Among 16 crystals that contain lead, a crystal with a volume per atom within 1.000 Å³ of 41.891 Å³ is sought. Each candidate is calculated in turn with LAK, using VASP. For all candidates, the mean atomic mass is known in advance:

```
candidate                  mean atomic mass (u)
Cs4SnPb3Br12 (Im-3m)                        112
Si2PbC3 (P3m1)                               50
SiGe2Pb (Pmm2)                               95
SrSn2PbO6 (P-6m2)                            63
HfPbO3 (R3m)                                 87
BaSrZrPbO6 (F-43m)                           62
Al2Pb (CdI2 type)                            87
Ti2Pb2O5 (P4/mmm)                            66
PbSbAsO6 (P312)                              56
TiSnPb2O6 (P4/mmm)                           68
Pb2O3 (P2_1/c)                               92
BaHf2PbO6 (Pmm2)                             80
TiPbSe3 (P4mm)                               98
SrPbO3 (cubic perovskite)                    69
Cs4CaPb3Br12 (Im-3m)                        108
ZrHfPb2O6 (I4mm)                             78
```

Among crystals that contain lead, a higher mean atomic mass has mostly gone with a larger volume per atom in earlier results, and the search uses this as a guide.

1. For the first candidate, TiPbSe3, the volume per atom comes out as 30.309 Å³.
2. This is too low, so a crystal with a higher mean atomic mass is next: Cs4SnPb3Br12, with a mean atomic mass of 112 u. It gives 42.206 Å³.

This crystal meets the target of 41.891 Å³ within the tolerance, and the search stops.